Question: which of 13 crystals of space group P4mm has a density of 8.641 g/cm³, within 0.300 g/cm³? The density is calculated one candidate at a time with PBEsol in VASP 6.6.1.

Known mean atomic mass of each candidate:

| candidate | mean atomic mass (u) |
|---|---|
| PbS | 119.6 |
| Ba2IBrF2 | 86.6 |
| Ni3Si | 51.0 |
| NaScTe2 | 80.8 |
| BiS | 120.5 |
| AuGe | 134.8 |
| Ti5Al11 | 33.5 |
| LiHfH5 | 27.2 |
| RbBr | 82.7 |
| HgTe | 164.1 |
| SnSe | 98.8 |
| La2BrClO2 | 70.9 |
| Mg3ZnS4 | 33.3 |

For crystals of space group P4mm, earlier results link mean atomic mass and density: where the mean atomic mass is higher, the density is mostly higher as well. This sets the order of the search.

Run 1, HgTe: 10.060 g/cm³. Too high, so a crystal with a lower mean atomic mass is next: AuGe (mean atomic mass 134.8 u). It gives 12.510 g/cm³. AuGe went the wrong way despite its mean atomic mass, so the mean atomic mass alone does not decide. Continuing. To bring the value down, La2BrClO2 is chosen for its lower mean atomic mass (70.9 u). Result: 5.937 g/cm³. A straight line through the last two results puts the target at a mean atomic mass of about 97.2 u. Nearest remaining: SnSe (98.8 u), which gives 6.248 g/cm³. The result is too low. Moving to a higher mean atomic mass, BiS at 120.5 u gives 9.165 g/cm³. From the last two results on a straight line, the target lies at about 116.6 u in mean atomic mass. The run on PbS (119.6 u) gives 8.666 g/cm³. The result is close enough to 8.641 g/cm³, and the search ends with this crystal.